We search 11 crystals of four elements for an effective hole mass of 1.20 mₑ, within 0.07 mₑ, calculating one candidate after another with revTPSS in VASP. Before these calculations, the structures had been relaxed with PBE.

Earlier calculations provide the minimum direct gap for every candidate, listed in the following table.

| candidate | structure | minimum direct gap (eV) |
|---|---|---|
| Sc3InBN5 | R3m | 1.60 |
| Sr3Zr2HfO9 | P-3m1 | 3.73 |
| KSn4P3O12 | R3c | 3.97 |
| Li2GeTeO6 | R3 | 2.02 |
| BaCa7Zn4S12 | Pm | 2.36 |
| Pb3TeSeS | Cm | 0.60 |
| AlGaBP3 | C222_1 | 1.45 |
| AlGaSbAs | R3m | 0.46 |
| KScTi2O6 | P4/mmm | 1.95 |
| LiAgBrCl | P4/mmm | 3.40 |
| Mg2SiSnAs4 | C2 | 1.06 |

In earlier results for crystals of four elements, the effective hole mass was mostly larger where the minimum direct gap was larger. This tells us which candidate to try next.

The first candidate is KSn4P3O12, and its effective hole mass comes out as 2.19 mₑ. Too high, which points to a smaller minimum direct gap. BaCa7Zn4S12, at 2.36 eV, gives 0.73 mₑ. That is too low, so the next pick has a larger minimum direct gap: LiAgBrCl, at 3.40 eV. It gives 0.58 mₑ. Against the rule of thumb, LiAgBrCl landed further from the target. The minimum direct gap clearly is not the whole story, so we keep going. Since that is too low, we choose Sr3Zr2HfO9, with a larger minimum direct gap of 3.73 eV, and obtain 1.24 mₑ. This is the crystal we were after, found after four runs.